From a pool of 12 crystals that contain aluminium, one candidate at a time is calculated with LDA in CP2K 2026.2, with the goal of finding a density of 5.03 g/cm³ to within 0.10 g/cm³. For each candidate, the mean atomic mass is available in advance and is shown below.

```
candidate	structure	mean atomic mass (u)
Al2Co	CdI2 type	38
AlIn3Sb3P	R3m	96
AlP	P6_3/mmc	29
AlNiCu	P3m1	50
AlAgSb2S5	P3m1	60
AlGa2In2Sb5	R3m	100
AlCuI3Br	Cm	92
Cs2AlInCl6	Fm-3m	62
Y2ScAl2N5	C2/m	35
ScAlO3	Cm	24
YSc3Al3N7	R3m	29
Al4Ni3Cu	Cmmm	43
```

Among crystals that contain aluminium, previous calculations show that a higher mean atomic mass generally accompanies a higher density. The selection is informed by this correlation. The initial calculation, for YSc3Al3N7, returns a density of 4.72 g/cm³. The result is below the target, so Y2ScAl2N5, with a higher mean atomic mass of 35 u, is calculated next and gives 5.04 g/cm³. The target is reproduced within the tolerance, and this crystal is accordingly selected.